## Finding the pressure for a target volume per atom in TaVO5 (Cmcm)

At which pressure does the volume per atom of TaVO5 (Cmcm) come to 14.425 Å³? The answer is found by calculations with PBEsol in SIESTA 5.4.2. A deviation of up to 0.060 Å³ is accepted. Runs are possible only at the following settings: 0, 2, 4 and 6 GPa.

A first calculation is made at 0 GPa. It returns 15.531 Å³. The value so far is too high. Since pressure lowers the volume per atom, the next setting is taken from the side this points to. That setting is 4 GPa. It gives 14.726 Å³.

The linear estimate through the two latest points is 5.5 GPa. Rounded to an available setting, this is 6 GPa. The calculation there gives 14.403 Å³. The result matches the target of 14.425 Å³ within the tolerance. No further runs are needed.